This search covered 12 crystals that contain tantalum and sought a density of 15.518 g/cm³, within 0.400 g/cm³. Each candidate was calculated individually with PET-MAD-S 1.6 using UPET. For all candidates, the mean atomic mass was available beforehand and is listed below.

| candidate | mean atomic mass (u) |
|---|---|
| TaAl5 (P-3m1) | 52.64 |
| Ti2Ta2Si3Ge (Pm) | 76.81 |
| Ta3AgPtW3 (Pmmm) | 174.66 |
| TaBO4 (I4_1/amd) | 42.63 |
| K2TaNbO6 (Amm2) | 44.80 |
| Ta3SiB2 (P-3m1) | 98.76 |
| TaW2Mo2C5 (P3m1) | 80.06 |
| Ta2N (P-31m) | 125.30 |
| TaNb2AsO10 (Pm) | 42.98 |
| HfTa2 (cubic Laves) | 180.13 |
| TaWMo4P6 (Pmm2) | 77.87 |
| Ta3C2 (P-3m1) | 113.37 |

Earlier results for crystals that contain tantalum showed that those with a higher mean atomic mass mostly had a higher density. This trend guided the choice of candidates. For TaBO4, calculated first, the density came out as 8.009 g/cm³. Since the value fell short of the target, the next candidate was chosen with a higher mean atomic mass. The calculation for Ta2N (125.30 u) yielded 15.591 g/cm³. The search among crystals ended here, as this candidate matched the target within the tolerance.